## Finding the share of Te replaced by Se that gives Bi2Te3 (R3m) the wanted mean nearest-neighbour distance

Using optB86b-vdW in VASP, we look for the share of Te replaced by Se at which the mean nearest-neighbour distance of Bi2Te3 (R3m) equals 2.9353 Å to within 0.0070 Å. Keep in mind that calculations are available only at 0, 33.3, 66.7, 83.3 and 100 %, so the answer has to be one of these settings.

The calculation at 0 % comes out at 3.1137 Å. Result of the first run, at an extreme setting: too high. Settings on one side are therefore excluded, and 66.7 % is run next. It gives 2.9508 Å.

Not far enough yet. A run further along, at 83.3 %, yields 2.9337 Å. That is close enough to the target of 2.9353 Å, and the search ends after three runs.